**Looking through crystals of two elements for a given shear modulus**

Among 11 crystals of two elements, I searched for one with a shear modulus of 22.9 GPa, within 4.0 GPa. The calculations used PW91 in Quantum ESPRESSO 7.5, one candidate per run.

I looked up the mean nearest-neighbour distance for each candidate in earlier calculations. The table below lists them.

```
candidate           mean nearest-neighbour distance (Å)
AlAs (wurtzite)                                  2.4778
AlSb (wurtzite)                                  2.6889
AuPt (CsCl type)                                 2.7924
InP (zinc blende)                                2.5805
YBi (rock salt)                                  3.1639
CoSi2 (fluorite)                                 2.3223
InN (rock salt)                                  2.3489
LaIn3 (Cu3Au type)                               3.3912
YIn3 (Cu3Au type)                                3.2905
YN (rock salt)                                   2.4512
HfN (rock salt)                                  2.2711
```

Among crystals of two elements, a larger mean nearest-neighbour distance mostly goes with a lower shear modulus. That is what earlier results show. It guided my choice here.

AuPt came first. Its shear modulus is 28.9 GPa. That is too high. So the next candidate has a larger mean nearest-neighbour distance: YBi, at 3.1639 Å. It gives 31.5 GPa. YBi took the result further from the target. That shows the mean nearest-neighbour distance is only a rough guide. To bring the value down, I go to a crystal with a larger mean nearest-neighbour distance: YIn3 (3.2905 Å). It gives 24.2 GPa. This is the one. The search among the crystals stops here.